A screen of single layers for a chosen electron affinity

The target is an electron affinity of 3.830 eV, within 0.100 eV, and the candidates are 14 single layers. Calculations with revTPSS in VASP 6.6.1 are run for one candidate after another. The calculations start from structures that were relaxed earlier with PBEsol. The following table gives the band gap of the candidates, as obtained in earlier calculations.

| candidate | band gap (eV) |
|---|---|
| Ti2SeS3 | 0.36 |
| Al2PN | 1.07 |
| Ge4Se3S | 1.02 |
| GaTe | 1.65 |
| CrGeTe3 | 0.26 |
| AlP | 2.62 |
| BiAsTeSe2 | 0.75 |
| GaSbS3 | 1.32 |
| YSbS3 | 1.91 |
| ScBiTeSe2 | 0.90 |
| ScSbS3 | 1.78 |
| Al4PN3 | 1.87 |
| Al4P3N | 1.49 |
| HfSnS4 | 0.41 |

Among single layers, a larger band gap has mostly gone with a smaller electron affinity in earlier results. This trend guides the choice of candidates.

The first crystal to be calculated is GaSbS3, and the result is 4.635 eV. Because the value is too high, the search turns to Al4PN3, which has a larger band gap (1.87 eV). The calculation gives 3.059 eV. The last two results, joined by a straight line, meet the target at a band gap of about 1.60 eV. Of the remaining crystals, GaTe (1.65 eV) is closest. It gives 3.731 eV. This crystal is the one that was looked for, so the search ends here.